# Identifying a crystal with a given density among crystals of space group P4/nmm

For 10 crystals of space group P4/nmm, the density is computed candidate by candidate with LDA in VASP until one reaches 5.82 g/cm³ within 0.20 g/cm³. For guidance, the already known mean atomic mass of the candidates is tabulated below.

```
candidate  mean atomic mass (u)
ZrGeTe                    97.15
BaSnF4                    55.34
ZrCd                     101.82
ReSbN                    107.33
WO3                       57.96
CuI                       95.22
Bi2S2O                    99.62
SrHI                      71.84
ZnSe                      72.18
Ta2Se                    146.96
```

Among crystals of space group P4/nmm, previous calculations indicate that those with a higher mean atomic mass mostly have a higher density, which is used to select the next candidate.

The first candidate, Bi2S2O, gives a density of 7.91 g/cm³. The next candidate, SrHI, has a lower mean atomic mass of 71.84 u, chosen because the last result was too high. Its result is 5.08 g/cm³. A straight line through the last two results places the target at a mean atomic mass of about 79.10 u. The closest remaining candidate is ZnSe (72.18 u), which gives 5.76 g/cm³. This crystal is therefore identified as the one sought, and no further candidates are examined.